## Search among crystals that contain calcium for a given band gap

Task: among 13 crystals that contain calcium, find one with a band gap of 4.28 eV (tolerance 0.20 eV). Method: PW91, in Quantum ESPRESSO 7.5, one candidate per run.

The mean atomic mass of each candidate is already known:

```
candidate                  mean atomic mass (u)
CaHfO3 (cubic perovskite)                    53
CaCl2 (fluorite)                             37
CaPt5 (P6/mmm)                              169
CaCu5 (P6/mmm)                               60
CaCd (CsCl type)                             76
Ba2CaWO6 (I4/m)                              59
Ca3SbN (Pm-3m)                               51
CaBr2 (fluorite)                             67
CaSn3 (Cu3Au type)                           99
CaBrCl (half-Heusler)                        52
CaTiO3 (cubic perovskite)                    27
CaLi2GeO4 (I-42m)                            24
CaIn2Si2 (P4mm)                              65
```

Among crystals that contain calcium, a higher mean atomic mass has mostly gone with a smaller band gap in earlier results. The choice of candidate follows this trend.

Starting with CaSn3, the band gap comes out as 0.00 eV.

Too low. Next candidate, lower in mean atomic mass: CaLi2GeO4 (24 u), with 4.20 eV.

This crystal is the one sought, and the search ends.